Question: at which strain along [001] under uniaxial stress does the effective hole mass of Zr2HfTiO8 (Pm) reach 2.55 mₑ, within 0.01 mₑ? We answer this with PBEsol calculations in GPAW 26.7.0. Runs are only possible at -1, -0.5, 0, +0.5 and +1 %.

The first run, at 0 %, gives 2.58 mₑ. The value is above the target. To find the direction, a second run is made at +1 %. The result is 2.65 mₑ. Drawing a straight line through the last two results gives about -0.43 %. The next run is at -0.5 %, the nearest option. The result is 2.55 mₑ. That is within the tolerance of the target. The search ends here.